Problem: which of 12 crystals that contain zinc has a volume per atom of 23.539 Å³, within 0.700 Å³? The volume per atom is calculated for one candidate at a time with PBEsol in VASP 6.6.1.

We start from the mean atomic mass, which is known for all candidates:

```
candidate         structure  mean atomic mass (u)
CaZn2Ga2             P4/nmm                    62
Zn4In2CuAgSe8          Amm2                    81
HgZnTe2              P6_3mc                   130
ZnCS3                  R-3c                    35
ZnGeO2                   Pm                    43
LiZnAs         half-Heusler                    49
Zr2ZnPbO6            P4/mmm                    55
ZnCdSn6Te8           I4/mmm                   119
Zn2CdHgSe2S2           P3m1                    83
ZnCu2O3               P-3m1                    40
ZnO             zinc blende                    41
Zn3Hg5Se4S4              Cm                   103
```

For crystals that contain zinc, a higher mean atomic mass mostly goes with a larger volume per atom, as earlier results show. We use this to choose.

1. To start, we take CaZn2Ga2, which gives 18.473 Å³.
2. Too low, then. Next is Zn2CdHgSe2S2, whose mean atomic mass of 83 u is higher, and it yields 23.737 Å³.

This is the crystal we were looking for, so the search ends.